Target: a maximum atomic spin moment of 3.259 μB for CrMoGe2Te6 (single layer), within 0.006 μB, to be reached by adjusting the biaxial strain in its plane. Runs use PBEsol in SIESTA 5.4.2. Relaxation was done separately, with PBE, ahead of these calculations. The settings open to us are limited to -2, -1, 0, +1 and +2 %.

The first run, at 0 %, gives 3.226 μB. Too low, with no direction known from one run. Second run at +2 %: 3.284 μB. By a straight line through the last two points, the target lies at about +1.1 %. The run at +1 %, the closest setting available, gives 3.255 μB. Target reached within the tolerance after three runs, so no further runs are needed.